The aim of this numerical experiment is to find, among 12 crystals of four elements, one whose Young's modulus is 72 GPa within 6 GPa. The Young's modulus is calculated with PET-OMat-S in UPET 0.3.1, one candidate at a time. The table below gives, for each candidate, the mean nearest-neighbour distance obtained in earlier calculations.

```
candidate            mean nearest-neighbour distance (Å)
Al7Sb2As2P3 (P1)                                  2.4476
VMn4Cr2W (R-3m)                                   2.4367
Ce4MnFe3Si4 (P-4m2)                               2.5295
BeCdSi2P4 (I-4)                                   2.2767
TiSn3Te4S4 (R3m)                                  2.6446
CoNi2Cu3P3 (Amm2)                                 2.2853
MnFeNi5Pd (P4/mmm)                                2.5004
MgSnPbS3 (P3m1)                                   2.8008
Al2In4As3P3 (Pmm2)                                2.5263
Li4In2CoCu (R3m)                                  2.6719
Fe6Co4NiPt (C2/m)                                 2.4653
MgCdCuO3 (Cmcm)                                   2.0276
```

In earlier results for crystals of four elements, those with a larger mean nearest-neighbour distance have mostly shown a lower Young's modulus, and the selection of candidates relies on this.

The first candidate is MgCdCuO3, for which the Young's modulus comes out as 95 GPa. The result is above the target, so we continue with BeCdSi2P4, a candidate with a larger mean nearest-neighbour distance (2.2767 Å), and obtain 125 GPa. The calculation for BeCdSi2P4 does not follow the rule of thumb and leaves the value further from the target. The mean nearest-neighbour distance is therefore not the sole factor, and the search continues. Since the result lies above the target, we turn to a crystal with a larger mean nearest-neighbour distance, namely Al7Sb2As2P3 at 2.4476 Å. It gives 97 GPa. From the last two results on a straight line, the target lies at about 2.6002 Å in mean nearest-neighbour distance. The run on TiSn3Te4S4 (2.6446 Å) gives 12 GPa. The straight line through the last two results hits the target near 2.5055 Å in mean nearest-neighbour distance. Of the crystals left, MnFeNi5Pd is nearest, with 2.5004 Å. It comes out at 210 GPa. To bring the value down toward the target, a crystal with a larger mean nearest-neighbour distance is chosen next: Ce4MnFe3Si4, at 2.5295 Å, which gives 75 GPa. The crystal therefore matches the target within the tolerance and is the one the search was looking for.